**BP (zinc blende): the biaxial strain in the (111) plane that gives the wanted mean nearest-neighbour distance**

The aim is a mean nearest-neighbour distance of 1.9051 Å for BP (zinc blende), within 0.0040 Å. The biaxial strain in the (111) plane required is searched for with PBEsol in VASP 6.6.1. No settings other than -4.5, -3, -1.5 and 0 % were considered in the runs.

The first calculation, at -3 %, results in 1.9140 Å. The result is too high, and stretching a crystal usually moves its atoms apart. The next setting is therefore -4.5 %, for which 1.8933 Å is obtained. Neither -4.5 % nor -3 %, adjacent among the available settings, gives a result within the tolerance, although the target of 1.9051 Å lies between them. The closest result, 1.9140 Å, is obtained for -3 %. The target would be reached at about -3.6 % on a linear estimate.